Sought is the pressure that brings the lattice parameter a of Zr3Hf2O10 (R-3m) to 3.581 Å, to within 0.002 Å, as calculated with TPSS in VASP. Runs can be done only at 0, 2, 4 and 6 GPa.

At 0 GPa, the first run gives 3.597 Å. Here the value is too high. It is known that pressure usually shortens the lattice parameters, so 2 GPa is chosen next. The run gives 3.587 Å. A straight line through the last two runs reaches the target at about 3.2 GPa. The nearest available setting is 4 GPa, which gives 3.578 Å. Conclusion: no setting meets the target. 2 GPa and 4 GPa are neighbours, and the target of 3.581 Å falls between their results without either coming within the tolerance. Closest is 4 GPa at 3.578 Å, and linear interpolation puts the target near 3.3 GPa.